## Selecting a crystal by minimum direct gap from crystals that contain antimony

The task is to find, among 13 crystals that contain antimony, one with a minimum direct gap of 0.39 eV within 0.03 eV. Candidates are calculated one by one with r2SCAN+D3(BJ)-ATM in the unnamed code. Structural relaxation preceded these calculations and used PBE+D3(BJ). The mean atomic mass of the candidates, known in advance, is listed below.

| candidate | structure | mean atomic mass (u) |
|---|---|---|
| Bi3Sb3Te5Se4 | Cm | 130 |
| Sb2AsI2Cl | Pmc2_1 | 101 |
| Al2SbBr | Cm | 64 |
| Sb2PI2Cl | Pmc2_1 | 94 |
| BiSbTe3 | C2/m | 143 |
| InSbTeSe2 | R3m | 104 |
| Sb2Se3 | Pnma | 96 |
| ScSbTeSe2 | R3m | 90 |
| Bi3SbTe6 | Cm | 151 |
| Sb4Te3S3 | Cm | 97 |
| BiSb3Te5Se | R3m | 129 |
| BiSbTe2Se | C2/m | 133 |
| BiSbTe3 | Cm | 143 |

Earlier results for crystals that contain antimony show that those with a higher mean atomic mass mostly have a smaller minimum direct gap. This guides the choice among the candidates.

For the first candidate, BiSbTe3 (Cm), the minimum direct gap comes out as 0.26 eV.

To raise the result, a crystal with a lower mean atomic mass is taken: Bi3Sb3Te5Se4 (130 u). Its result is 0.17 eV.

Against the rule of thumb, Bi3Sb3Te5Se4 moved the result away from the target. The mean atomic mass alone does not decide the outcome. Since the value lies below the target, InSbTeSe2 is chosen next for its lower mean atomic mass of 104 u. It yields 0.40 eV.

The result lies within the tolerance, so this crystal is the one sought. The search took three runs.